The question addressed was which of 13 crystals of space group P3 would have a density of 4.423 g/cm³ with a tolerance of 0.400 g/cm³. Calculations with PBEsol in VASP were performed on one candidate at a time. The table below gives the known mean atomic mass of each candidate.

| candidate | mean atomic mass (u) |
|---|---|
| BaLi2MgAsPO8 | 29.24 |
| YGaIn4N6 | 58.50 |
| Sc2AlGa3PN5 | 35.59 |
| Mg6TeSeS4 | 40.05 |
| TiSi3O8 | 21.68 |
| ZrSi3O8 | 25.29 |
| Ta3Mo3C2N | 96.53 |
| ZrSiGe2O8 | 32.71 |
| Ta3W3C2N | 125.82 |
| HfSi3O8 | 32.56 |
| Ta3WMo2N6 | 83.55 |
| Al2Ga3InAsN5 | 43.58 |
| Na2PClO8 | 20.03 |

The choice of candidates was guided by earlier results for crystals of space group P3, in which the density was mostly higher where the mean atomic mass was higher. The first candidate was Ta3WMo2N6, whose density came out as 12.610 g/cm³. As the value exceeded the target, the next candidate was ZrSi3O8, whose mean atomic mass was lower at 25.29 u. The result was 2.257 g/cm³. A linear estimate based on the last two results gave a mean atomic mass of about 37.48 u. The candidate Sc2AlGa3PN5, with 35.59 u, was closest and resulted in 4.460 g/cm³. With this result the search was complete, as the crystal met the target.